### Setting the volume per atom of CdO (rock salt) through adjustment of the share of Cd replaced by Ba

The question addressed here is which share of Cd replaced by Ba gives CdO (rock salt) a volume per atom of 12.445 Å³, to within 0.400 Å³. Runs are carried out with LDA in Quantum ESPRESSO 7.5. Runs may be carried out at 0, 25, 50, 75 and 100 %, and at no other settings.

The first run, at 25 %, gives 14.691 Å³. This is above the target, and a single run does not show which way to move, so a second run is made at 0 %. It gives 12.556 Å³. The target is reached to within tolerance, and the search ends.